At which pressure does the minimum direct gap of Li2Te (antifluorite) reach 4.70 eV, within 0.04 eV? Calculations with HSE06@PBE in GPAW 26.7.0 can answer this. The structures themselves were not relaxed here. That was done before, with PBEsol. Runs were possible at a fixed set of settings only. These were 0, 2, 4 and 6 GPa.

A first calculation at 0 GPa gives 4.04 eV.

The first run sat at one end of the range of settings, and its value was too low. That leaves only settings on one side. The next run uses 2 GPa. It gives 4.32 eV.

Fitting a straight line to the last two runs gives about 4.7 GPa. So the next run is at 4 GPa. It gives 4.57 eV.

The change helped but fell short. A run further along, at 6 GPa, gives 4.78 eV.

The best the search can offer is 6 GPa, with 4.78 eV. It is not within the tolerance. The target of 4.70 eV lies between the results for the neighbouring settings 4 GPa and 6 GPa. On a straight line between those results, it would be reached at about 5.2 GPa.